Search over biaxial strain in its plane for Sn4Se3S5 (single layer): the minimum direct gap should come to 1.01 eV within 0.01 eV. Calculations: WC, FLEUR MaX-R8.1. The calculations used structures previously relaxed with PBEsol. Calculations can be done at 0, +1.2, +2.4 and +4.8 % only.

Run 1 at +2.4 % yields 1.11 eV. Too high. One run does not show which way to go, so a second run is made at +1.2 %: 1.06 eV. The last two points put the target near 0.0 % on a straight line. Run at 0 %, the nearest available, gives 1.01 eV. That is near enough to 1.01 eV, so the search ends after three runs.